Among 14 crystals with the cubic perovskite structure, which one has a transverse speed of sound close to 3.042 km/s? We accept anything within 0.080 km/s. Each run is a PBE calculation in VASP. We start from what earlier calculations give us. That is the volume per atom of every candidate, listed below.

```
candidate	volume per atom (Å³)
RbMgF3	14.01
CsCuCl3	24.81
KMnF3	15.34
CsPbI3	52.62
NaNbO3	12.55
RbMnF3	15.90
CsPbBr3	42.90
SnPbO3	14.05
CsPbCl3	37.35
HfPbO3	14.32
KCdCl3	29.05
ScInO3	13.44
HgReO3	12.43
CsPbF3	23.54
```

Among crystals with the cubic perovskite structure, earlier results link the two properties. A larger volume per atom mostly comes with a lower transverse speed of sound. That guides the next choice.

1. We calculate RbMgF3 first and get 3.236 km/s.
2. The value is above the target. Next comes a crystal with a larger volume per atom: RbMnF3, at 15.90 Å³. Its result is 2.620 km/s.
3. Too low. We move to SnPbO3, whose volume per atom is smaller at 14.05 Å³. That gives 3.003 km/s.

This is close enough to 3.042 km/s. So this crystal is the one we wanted.